## Searching over the strain along [110] under uniaxial stress for a target mean nearest-neighbour distance in GePbC2 (P-4m2)

At what strain along [110] under uniaxial stress does the mean nearest-neighbour distance of GePbC2 (P-4m2) reach 2.0897 Å, to within 0.0007 Å? We answer this with calculations using PBE+D3 in CP2K. Calculations are possible at -2, -1, 0, +1 and +2 %, but not at any setting in between.

The first run, at -1 %, gives 2.0864 Å. The value so far is too low. Since stretching a crystal usually moves its atoms apart, the next setting should be +1 %, which gives 2.0933 Å.

From a straight line through the two most recent points, the target lies near 0.0 %. At 0 %, the nearest available setting, the result is 2.0897 Å. That is within the tolerance, so the search finishes after three runs.